## A search among crystals of two elements for a prescribed density

Calculations with PBE in VASP 6.6.1 are used to identify which of 16 crystals of two elements has a density of 16.5 g/cm³, within 0.4 g/cm³. The candidates are treated one at a time. The following table gives the mean atomic mass of every candidate, which is known in advance.

| candidate | structure | mean atomic mass (u) |
|---|---|---|
| CdTe | wurtzite | 120.0 |
| VN | P-62m | 32.5 |
| CoGe3 | P4_2/mnm | 69.2 |
| RhTe2 | CdI2 type | 119.4 |
| FeS | zinc blende | 44.0 |
| TiO2 | P3_221 | 26.6 |
| CaIn2 | P6_3/mmc | 89.9 |
| HfRe | WC type | 182.4 |
| TaAg3 | Fm-3m | 126.1 |
| Si5Ge2 | Imma | 40.8 |
| ZrGa2 | Fddd | 76.9 |
| SiO2 | P6_222 | 20.0 |
| MgSe | NiAs type | 51.6 |
| Ag3Ge | Cu3Au type | 99.1 |
| FeAs | Pnma | 65.4 |
| Ag3W | I4/mmm | 126.9 |

Earlier results for crystals of two elements show that those with a higher mean atomic mass mostly have a higher density. This guides the choice of candidates. Starting with CdTe, the calculation gives a density of 5.5 g/cm³. The result lies below the target. Moving to a higher mean atomic mass, the next candidate is HfRe, at 182.4 u, and it gives 16.6 g/cm³. This crystal is therefore the one sought, and the search ends.